At what biaxial strain in the (010) plane does the minimum direct gap of Al3In3As2P4 (Cm) reach 1.219 eV, to within 0.020 eV? We answer this with calculations using PBEsol in GPAW 26.7.0. Runs are available only at -0.8, 0, +0.8 and +1.6 %, and no intermediate settings may be used.

We begin at 0 % and obtain 1.335 eV.

The value is above the target. Since one run alone does not show the direction, we try -0.8 % next and obtain 1.401 eV.

From a linear estimate through the last two runs, the target should lie near +1.41 %. The closest setting on offer is +1.6 %, which gives 1.076 eV.

The straight line through the two latest runs meets the target at about +0.54 %. Taking the nearest available setting, +0.8 %, we find 1.213 eV.

That is close enough to 1.219 eV to meet the tolerance, and the search is therefore finished.